The target is a mean nearest-neighbour distance of 2.3571 Å for ZnS (P6_3mc), with a tolerance of 0.0007 Å. We vary the strain along [0001] under uniaxial stress and calculate each setting with PBE in GPAW 26.7.0. For this question the available settings are -1.5, -0.75, 0, +0.75 and +1.5 %. Intermediate values cannot be run.

A first run at 0 % yields 2.3554 Å. The result so far is too low, and stretching a crystal usually moves its atoms apart. On that basis the search continues with +0.75 %, which returns 2.3572 Å. That is close enough to the target of 2.3571 Å, and the search stops after two runs.